Screening crystals that contain gallium for a specified band gap

Which of 12 crystals that contain gallium has a band gap of 0.81 eV, within 0.04 eV? We calculate the band gap with revPBE+D3(BJ) in CP2K 2026.2, one candidate at a time. The crystal structures used here come from an earlier relaxation with PBE+D3(BJ).

The table below gives the known mean atomic mass of each candidate.

| candidate | mean atomic mass (u) |
|---|---|
| GaIn3Se4 (Pm) | 91.3 |
| Ga2SeS (P-6m2) | 62.6 |
| Ga2TeSe (P-6m2) | 86.5 |
| Ga6Te2Se3S (P321) | 78.5 |
| GaIn3Se4 (Cm) | 91.3 |
| GaIn5Bi5Sb (Pmm2) | 150.9 |
| Ga7InSe7S (P3m1) | 74.2 |
| Ga2SeS (R3m) | 62.6 |
| Ga4TeSe3 (P3m1) | 80.4 |
| GaAuS2 (R3m) | 82.7 |
| Ga3In3Te2Se4 (Cm) | 93.7 |
| Ga6TeSe3S2 (P321) | 70.6 |

The choice of the next candidate follows a trend seen in earlier results for crystals that contain gallium: a higher mean atomic mass mostly comes with a smaller band gap.

1. The first candidate is GaIn3Se4 (Pm), and its band gap comes out as 0.40 eV.
2. We are below the target and move to Ga6TeSe3S2, whose mean atomic mass of 70.6 u is lower. This gives 1.06 eV.
3. From a linear estimate through the last two points, the target requires a mean atomic mass near 78.4 u. The nearest remaining candidate is Ga6Te2Se3S, at 78.5 u, which gives 0.68 eV.
4. Drawing a straight line through the two latest results, we expect the target at a mean atomic mass of roughly 75.8 u. Ga7InSe7S, with 74.2 u, lies nearest among the rest. It yields 0.81 eV.

This is the crystal the search looks for, and the search ends after four runs.